## In-plane stress of Cd3SeS2 (P3m1) as a function of biaxial strain in the (0001) plane

Stillinger-Weber calculations with LAMMPS 22 Jul 2025 locate the biaxial strain in the (0001) plane giving Cd3SeS2 (P3m1) an in-plane stress of 0.967 GPa (tolerance 0.200 GPa). Calculations are available only at -1.5, -0.75, +0.75 and +1.5 %.

Starting at −1.5 % gives −2.027 GPa. The value is too low. Since more stretching needs more tensile stress, the next setting is −0.75 %, which gives −0.989 GPa. The last two results, joined by a straight line, meet the target near +0.66 %. At +0.75 %, the closest available setting, the value is 0.954 GPa. With this result within tolerance, the search for 0.967 GPa ends.